A search of crystals that contain indium for a given band gap

The question to be answered is which of 11 crystals that contain indium has a band gap of 2.03 eV, within 0.08 eV. The band gap is calculated for one candidate at a time with HSE06@PBE in GPAW. Before the values were computed, the structures were relaxed with PBE.

The following table gives the known mean atomic mass of every candidate.

| candidate | structure | mean atomic mass (u) |
|---|---|---|
| Al3GaIn2As6 | Cm | 69 |
| In2O3 | R-3 | 56 |
| AlGa2In3N6 | P3m1 | 50 |
| LaInS3 | P3m1 | 70 |
| InBN2 | I-42d | 38 |
| Al3GaIn4N8 | Pm | 45 |
| GaIn2BiSe6 | R3 | 98 |
| Mg2AlGaIn2O8 | Pm | 36 |
| Al5InSb6 | P31m | 82 |
| Ga2InAs2P | Imm2 | 73 |
| In2CdTe2Se2 | Ama2 | 108 |

Earlier results for crystals that contain indium show that those with a higher mean atomic mass mostly have a smaller band gap. This is used to guide the choice of the next candidate. AlGa2In3N6 is calculated first. The result is 1.25 eV. The value lies below the target. A candidate with a lower mean atomic mass is therefore needed, and Mg2AlGaIn2O8, with 36 u, is calculated, giving 3.68 eV. A straight line through the last two results puts the target at a mean atomic mass of about 46 u. Of the remaining candidates, Al3GaIn4N8 comes nearest (45 u), and it gives 1.75 eV. The linear estimate from the last two results is a mean atomic mass of about 44 u. Since InBN2, at 38 u, is the closest candidate remaining, it is calculated next, giving 2.83 eV. On the basis of the results obtained and the rule used to guide the search, the required crystal is expected to have a mean atomic mass between 38 u and 45 u. None of the candidates not yet calculated falls within this interval. The closest value found is that of Al3GaIn4N8, 1.75 eV, and the search is therefore ended after four runs.